This run series determines the biaxial strain in the (001) plane at which the density of Si2GeO6 (C222) reaches 2.755 g/cm³, within 0.006 g/cm³. Each run is a rigid-ion Morse calculation in LAMMPS. Only the settings -3, -1.5, 0, +1.5 and +3 % are available for runs.

The search starts at 0 %. The result is 2.786 g/cm³.

The current value is too high. It is known that stretching a crystal usually lowers its density. The search therefore moves to +3 %, which gives 2.731 g/cm³.

The linear estimate through the two latest points is +1.7 %. Rounded to an available setting, this is +1.5 %. The calculation there gives 2.756 g/cm³.

The target of 2.755 g/cm³ is reached within the tolerance. The search stops after three runs.